Sought here is the thickness of a film with (100) faces that gives TiTa (Cmmm) a mean nearest-neighbour distance of 2.7227 Å within 0.0007 Å. The values come from PBEsol in GPAW. Sampling is restricted to 4.9, 6.5, 8.1 and 9.7 Å, with nothing in between.

The search begins at 8.1 Å, with a result of 2.7312 Å. One point cannot show which way lowers the value, so a second run is made at 6.5 Å: 2.7268 Å.

That step went the right way but not far enough, so 4.9 Å is next. It gives 2.7228 Å. This falls within the tolerance, so the search for 2.7227 Å ends with three runs.